The question here is simple: which pressure gives InAlN2 (P3m1) a volume per atom of 12.882 Å³, to within 0.020 Å³? We answer it step by step with PBE calculations in VASP. Each calculation has to use one of the settings listed here: 0, 1.5, 3, 4.5 and 6 GPa.

At 1.5 GPa, the first run comes out at 13.127 Å³. At the moment the value is too high. It helps to recall that pressure lowers the volume per atom. Following this, we choose 4.5 GPa, and the result is 12.888 Å³. That is close enough to the target of 12.882 Å³, and we can stop.